This search looked for the biaxial strain in the (0001) plane at which Hf3Al3C5 (P6_3/mmc) had a volume per atom of 11.949 Å³, within 0.020 Å³. All runs used PBE in VASP 6.6.1. Only the settings -0.5, 0, +0.5 and +1 % were accessible to the calculations.

A first run was made at 0 %. It gave 11.985 Å³. The result was too high, and it is known that stretching a crystal usually gives it more volume. The search therefore moved to -0.5 %, which gave 11.895 Å³. The target of 11.949 Å³ lay between the results for -0.5 % and 0 %, but neither came within the tolerance. The closest was 0 %, with 11.985 Å³. A straight line between the two results reached the target at about -0.20 %.